The question is at which strain along [110] under uniaxial stress the volume per atom of CeO2 (fluorite) reaches 13.52 Å³, within 0.01 Å³. We answer it with PBE calculations in VASP 6.6.1. The available runs are at -2, -1, 0, +1 and +2 % only.

We start at +2 % and get 13.68 Å³. The current value is too high, and stretching a crystal usually gives it more volume. So the next run uses +1 %. The result is 13.63 Å³. From the last two runs, a straight line gives about −1.2 %. Closest available is −1 %, which gives 13.55 Å³. Drawing a line through the last two points puts the target near −1.8 %. We take −2 %, the closest option, and get 13.52 Å³. That lands within the tolerance around the target 13.52 Å³, and we stop.

For reference, the table collects all runs from above in the order they were carried out.

```
strain (%)  volume per atom (Å³)
2                          13.68
1                          13.63
−1                         13.55
−2                         13.52
```